Screening crystals of space group Pmmm that contain molybdenum for a target volume per atom

Goal: a volume per atom of 15.503 Å³, within 0.300 Å³, among 14 crystals of space group Pmmm that contain molybdenum. Candidates are run singly with PBEsol in VASP.

Known mean atomic mass for all candidates is listed below.

| candidate | mean atomic mass (u) |
|---|---|
| TaNbAl12Mo2 | 49 |
| Ru3Mo | 100 |
| NiPtMo2 | 111 |
| Li5MoAsPN | 28 |
| TaMoB4 | 53 |
| NbMoB4 | 39 |
| VMoB4 | 32 |
| TaNbMo2Si4 | 72 |
| AlRhMo | 75 |
| NiCuIrMo | 103 |
| WMo | 140 |
| Zr2TiMoB8 | 34 |
| FeCu2Mo | 70 |
| CoNi2Mo | 68 |

For crystals of space group Pmmm that contain molybdenum, earlier results link a higher mean atomic mass to a larger volume per atom in most cases. This trend guides which candidate comes next. Starting with NiPtMo2, the calculated volume per atom is 13.901 Å³. The value is too low. WMo, whose mean atomic mass is higher at 140 u, gives 15.536 Å³. That meets the target within the tolerance. This crystal is the one sought, and the search ends here.